Which of the films with (100) faces has the minimum direct gap we want

Among 13 films with (100) faces, I searched for one with a minimum direct gap of 2.3 eV, within 0.1 eV. The calculations used r2SCAN in VASP, one candidate per run. Earlier calculations give the mean nearest-neighbour distance of each candidate. Here they are:

| candidate | crystal structure | film | mean nearest-neighbour distance (Å) |
|---|---|---|---|
| Mg2SeS(100) | Pmmn | 3.8 Å | 2.399 |
| Al2O3(100) | C2/m | 5.8 Å | 1.782 |
| MgHg2Te3(100) | I-4m2 | 6.9 Å | 2.781 |
| CdCu2GeSe4(100) | I-42m | 8.6 Å | 2.360 |
| Zn3Se2S(100) | Cmc2_1 | 5.9 Å | 2.355 |
| CsAuBr3(100) | I4/mmm | 7.6 Å | 2.719 |
| Cd5Te4Se(100) | I-4m2 | 4.5 Å | 2.715 |
| K2S3(100) | Cmc2_1 | 3.6 Å | 2.453 |
| HfTiO4(100) | I-4m2 | 7.8 Å | 1.902 |
| HfO2(100) | Pca2_1 | 10.4 Å | 1.995 |
| Sc3InN4(100) | I4/mmm | 9.0 Å | 2.210 |
| MgCd2S3(100) | Pmn2_1 | 6.1 Å | 2.440 |
| AlIn2As3(100) | I-4m2 | 4.2 Å | 2.501 |

I went by a trend seen in earlier results for films with (100) faces. Those with a larger mean nearest-neighbour distance mostly have a smaller minimum direct gap. MgHg2Te3(100) came first. Its minimum direct gap is 1.3 eV. This falls short. K2S3(100) has a smaller mean nearest-neighbour distance, 2.453 Å, so I tried it next. It gives 2.3 eV. That settles it, after two runs in total.